## Finding the pressure that gives TiCrN2 (R-3m) a target density

This workflow looks for the pressure that brings the density of TiCrN2 (R-3m) to 6.089 g/cm³, with a tolerance of 0.006 g/cm³. The calculations use PBEsol in VASP. No run can be made at settings other than 0, 1.5, 3, 4.5 and 6 GPa.

Starting at 0 GPa, the calculation returns 5.995 g/cm³.

The current result is too low. Since pressure raises the density, the next setting is chosen on the side that corrects this, which is 3 GPa. It gives 6.056 g/cm³.

A straight line through the last two runs reaches the target at about 4.6 GPa. The nearest available setting is 4.5 GPa, which gives 6.086 g/cm³.

The search is complete after three runs, because this value is within the tolerance.